Finding the biaxial strain in the (001) plane at which K2TaNbO6 (P4mm) reaches a target strain normal to the plane

Calculations with PBE in VASP 6.6.1 were used to determine the biaxial strain in the (001) plane at which K2TaNbO6 (P4mm) attains a strain normal to the plane of -2.0 %, within 0.3 %. Within this study, runs can be made at -2, -1, +1 and +2 % and at no other setting.

Our initial setting of +1 % gives -1.1 %.

At this stage the result was too high. It is known that a crystal that is stretched in a plane usually gets thinner across it, so +2 % was chosen next, giving -1.9 %. Since this result is within the tolerance, no further runs were needed. In total, the search took two runs.